Which of 9 crystals of three elements has a density of 7.020 g/cm³, within 0.300 g/cm³? We calculate the density for one candidate at a time with WC in SIESTA 5.4.2.

Each candidate's mean atomic mass is known in advance, as the following table shows.

```
candidate  structure  mean atomic mass (u)
TaCo6Mo       P4/mmm                    79
AlNi2Mo      Heusler                    60
LiGa2Pd      Heusler                    63
ZrAlNi2     P6_3/mmc                    59
Ga4AsP3           Pm                    56
AlGa3Sb4         R3m                    90
Sc2SeS2        I-4m2                    47
Li7AgO4         P2/m                    18
Ni3Ag3Sn2      P-4m2                    92
```

Looking at earlier results for crystals of three elements, a higher mean atomic mass usually comes with a higher density. The search makes use of this.

First up is Ga4AsP3, which gives 4.394 g/cm³. The last result is too low, which points to a crystal with a higher mean atomic mass. For TaCo6Mo, with 79 u, we get 11.479 g/cm³. The last two results, joined by a straight line, suggest a mean atomic mass of about 65 u. The closest remaining match is LiGa2Pd, with 63 u, giving 7.314 g/cm³. This crystal fits the target of 7.020 g/cm³, which ends the search.